This search targets a minimum direct gap of 2.17 eV, within 0.01 eV, for GaIn3O6 (R3), varying the biaxial strain in the (0001) plane. All runs use SCAN in VASP. Prior to these calculations, the structures were relaxed with PBEsol. Runs can be performed at -2.4, -1.6, -0.8 and 0 %, and at no other setting.

Run 1 is made at 0 % and gives 2.07 eV. The first run used the extreme setting at one end of the available range, and its value was already too low. Only settings on one side of it could therefore raise the value, and the next run used −0.8 %, which gave 2.11 eV. Not far enough yet, though in the right direction. At −1.6 %, further along, the result is 2.15 eV. The result approached the target without reaching it. The next run, at −2.4 %, continues in that direction and gives 2.17 eV. This is within the tolerance, and the search was stopped after four runs.